**Finding the biaxial strain in the (111) plane at which BaSrHf2O6 (Fm-3m) reaches a given volume per atom**

The task is to find the biaxial strain in the (111) plane at which BaSrHf2O6 (Fm-3m) has a volume per atom of 14.094 Å³, within 0.020 Å³, using PET-MAD-S 1.6 in UPET. Calculations are available only at the following settings: -1, -0.5, 0, +0.5 and +1 %.

Starting at 0 %, the value comes out as 14.259 Å³. The value so far is too high. Since stretching a crystal usually gives it more volume, the next run uses −1 %, which gives 14.082 Å³. This is within the tolerance, which ends the search after two runs.